# How to find the biaxial strain in the (0001) plane that gives TaNbCN (P3m1) a wanted in-plane stress

At which biaxial strain in the (0001) plane does the in-plane stress of TaNbCN (P3m1) reach 6.1 GPa, within 1.0 GPa? We answer this with calculations using PET-MAD-S 1.6 in UPET. Runs are available at -2.4, -1.2, +1.2 and +2.4 % and at no other settings.

Starting at -1.2 %, the calculation returns -7.5 GPa. It helps to recall that more stretching needs more tensile stress. With the value too low, this points us toward +2.4 %, which gives 13.1 GPa. From a linear estimate through the last two runs we get about +1.2 %, so we run at the nearest available setting, +1.2 %. It gives 6.8 GPa. This result is close enough to the target, so the search stops after three runs.